Among 8 films that contain indium, one with an electron affinity of 4.68 eV within 0.01 eV is sought. Candidates are calculated one after another using PBEsol in the unnamed plane-wave code. The band gap of every candidate is known from earlier calculations and is given in the following table.

| candidate | crystal structure | film | band gap (eV) |
|---|---|---|---|
| In4AsP3(11-20) | R3m | 8.4 Å | 1.16 |
| Ga2In2AsN3(11-20) | R3m | 5.3 Å | 0.32 |
| In20Sb2As3P15(11-20) | – | 10 Å, Sb at the surface | 0.89 |
| AlInSbAs(11-20) | P3m1 | 13.0 Å | 0.78 |
| Li2InSbSe4(100) | I-4m2 | 5.6 Å | 0.59 |
| In20As3P15N2(11-20) | – | 10 Å, N at the surface | 0.76 |
| La2ScInO6(010) | P2_1/c | 11.3 Å | 2.79 |
| Ga4InP5(11-20) | R3m | 7.8 Å | 1.17 |

Among films that contain indium, a larger band gap has in earlier results mostly gone together with a smaller electron affinity, and the selection follows this relation. The search begins with In20As3P15N2(11-20), whose electron affinity comes out as 4.32 eV. A result below the target calls for a crystal with a smaller band gap. The next candidate, Ga2In2AsN3(11-20) (0.32 eV), gives 4.69 eV. This crystal thus meets the target of 4.68 eV within the tolerance and ends the search after two runs.